The question is which of 13 crystals of three elements has an effective hole mass of 0.68 mₑ, within 0.05 mₑ. It is answered by calculating the effective hole mass of the candidates one by one, with PBE+D3(BJ) in CP2K.

Earlier calculations have provided the band gap of all candidates. They are collected in the following table.

| candidate | structure | band gap (eV) |
|---|---|---|
| Sr4H3F5 | P-43m | 4.8 |
| Ca4SbI5 | I4/mmm | 1.9 |
| GeSbSe | Pnna | 0.8 |
| CaCdF4 | P4/nmm | 2.4 |
| Al4Sb3As | Amm2 | 0.5 |
| Si4SnC5 | P3m1 | 1.1 |
| LiBiO2 | R-3m | 1.1 |
| Ca2PI | R-3m | 1.5 |
| GaInP2 | R3m | 0.6 |
| LiAsO2 | R-3m | 1.1 |
| CsMgF3 | cubic perovskite | 6.8 |
| Al5Sb4As | R3m | 0.5 |
| BiSBr | Pnma | 1.8 |

For crystals of three elements, the band gap and the effective hole mass have mostly risen together in earlier results: a larger band gap went with a larger effective hole mass. The next candidate is chosen on this basis.

The search is started with CaCdF4. Its effective hole mass comes out as 1.24 mₑ.

This result is too high, so a crystal with a smaller band gap is chosen next: BiSBr, whose band gap is 1.8 eV. It gives 0.81 mₑ.

From the last two results, a straight line suggests a band gap of about 1.6 eV. The candidate closest to this is Ca2PI, with 1.5 eV, and a value of 0.65 mₑ is found.

This crystal is therefore the one that was looked for, and the search is complete.